I search for the strain along [100] under uniaxial stress that gives HfSnCl8 (P2) a minimum direct gap of 2.42 eV, within 0.01 eV. The runs use PBE+D3(BJ) in GPAW 26.7.0. Keep in mind that the setup allows -4.5, -3, -1.5 and 0 % and nothing else.

At −1.5 %, the first run comes out at 2.46 eV.
That is too high, and one run does not tell me which way to go, so I make a second run at −3 %. It gives 2.51 eV.
Going by a straight line through the last two points, the target lies at about −0.3 %. So I take 0 %, the nearest setting, which gives 2.42 eV.
It falls within the tolerance, which ends the search after three runs.